**A crystal with a prescribed ionisation energy from among films that contain oxygen**

Among 11 films that contain oxygen, I looked for one with an ionisation energy of 5.0 eV within 0.1 eV, calculating the ionisation energy with PBEsol in the unnamed plane-wave code for one candidate at a time.

Table 1 lists the mean nearest-neighbour distance of each candidate, taken from earlier calculations.

```
candidate         crystal structure                     film  mean nearest-neighbour distance (Å)
SnO2(101)                    rutile                    5.3 Å                                2.003
SiO2(10-11)                       –   14 Å, O at the surface                                1.597
ThZrTiO6(010)                    Cm                    3.9 Å                                1.917
RbReO4(001)                  I4_1/a                   13.0 Å                                1.928
Mg2ZnCdO4(11-20)               P3m1                    6.7 Å                                1.939
AmRbO2F2(11-20)                R-3m                    6.3 Å                                2.164
La2ScInO6(010)               P2_1/c                    5.7 Å                                2.085
Li3AlGa2O6(010)                  Cm                    4.6 Å                                1.769
SrSnO3(001)                    Pnma                   11.4 Å                                2.118
Si6SO11(10-11)                    –   14 Å, S at the surface                                1.646
Si6SeO11(10-11)                   –  14 Å, Se at the surface                                1.671
```

The choice of candidates was guided by earlier results for films that contain oxygen, in which a larger mean nearest-neighbour distance was mostly accompanied by a lower ionisation energy.

The search opened with AmRbO2F2(11-20), which yielded 3.7 eV. The value falls short of the target. I therefore chose a candidate with a smaller mean nearest-neighbour distance, namely RbReO4(001) (1.928 Å), and obtained 7.5 eV. A straight line through the last two results puts the target at a mean nearest-neighbour distance of about 2.083 Å. Of the remaining candidates, La2ScInO6(010) comes closest, at 2.085 Å, and it gave 5.0 eV. This matches the target of 5.0 eV within the tolerance, so the search ended here after three runs.